This search looks for the strain along [1-100] under uniaxial stress that brings the density of WMo3Se8 (P-6m2) to 7.409 g/cm³, with a tolerance of 0.005 g/cm³, using PET-MAD-S 1.6+D3(BJ) calculations run in UPET. Only the settings -1, -0.5, 0, +0.5 and +1 % were available for the runs.

At +0.5 %, the starting point, the result is 7.333 g/cm³. With the value too low, the choice of the next setting follows from the fact that stretching a crystal usually lowers its density. Accordingly, 0 % is tried next, and it yields 7.359 g/cm³. From a straight line through the latest two values, the target falls at roughly -0.96 %. Running the nearest setting, -1 %, gives 7.406 g/cm³. The search is therefore complete after three runs.